Screening crystals of space group R3m for a wanted value of the band gap

This experiment searches 11 crystals of space group R3m for a band gap of 1.165 eV, allowing 0.050 eV either way. Each candidate is calculated separately with SG4, using VASP.

Earlier calculations give the volume per atom for every candidate, as the following table shows.

```
candidate	volume per atom (Å³)
Ga2In5Sb7	32.81
In2SbAs	31.28
GaHgSbTe	31.24
AlGaAsP	21.35
Al2SbAs	25.83
GaHgSbSe	28.58
AlInAsP	23.95
Ga2In5As7	26.56
AlGa3P4	20.05
AlTlAsP	24.70
MgCd4Te5	34.03
```

In earlier results for crystals of space group R3m, those with a larger volume per atom mostly had a smaller band gap. This trend is used to decide which candidate to try next.

Ga2In5As7 is calculated first, and its band gap is 0.000 eV. The value is too low, so the search turns to a smaller volume per atom: AlGa3P4, at 20.05 Å³, gives 1.389 eV. From the last two points, a straight line suggests a volume per atom of about 21.10 Å³. Among those left, AlGaAsP is closest at 21.35 Å³. Its result is 1.196 eV. The deviation is within the tolerance. The crystal sought has therefore been found after three runs.